Calculations with HSE06+BSE in VASP 6.6.1 were made, one candidate at a time, to find which of 13 crystals that contain oxygen reached a refractive index at 589 nm with excitons of 2.170, within 0.020. These calculations were based on structures that had earlier been relaxed with r2SCAN.

The following table lists the known mean atomic mass of each candidate.

```
candidate   structure  mean atomic mass (u)
HfO2           rutile                 70.16
SrAl2Ge2O8        P-3                 31.91
ZrHf3O8         P-43m                 62.89
Mg6ZnO7        I4/mmm                 23.09
MgZnO2           Pmmn                 30.42
ScBO3            R-3c                 20.75
HfO2             Pbcn                 70.16
Ba2ScTaO6       Fm-3m                 59.66
Ba3Nb2O8         R-3m                 55.83
ZrO2             Pbcn                 41.07
ScSbO3            R3m                 42.94
Ca2SnO4          Pbam                 37.55
HfSiSn2O8        Cmmm                 47.67
```

Previous results for crystals that contain oxygen indicated that the mean atomic mass and the refractive index at 589 nm with excitons mostly rose together, with a higher mean atomic mass usually meaning a higher refractive index at 589 nm with excitons. This informed the selection. For the first candidate, SrAl2Ge2O8, the calculation gave a refractive index at 589 nm with excitons of 1.701. To bring the value up, the search moved to a higher mean atomic mass: HfO2 (rutile), with 70.16 u, gave 2.182. It was thus the crystal the search had aimed at, and no further candidates were examined.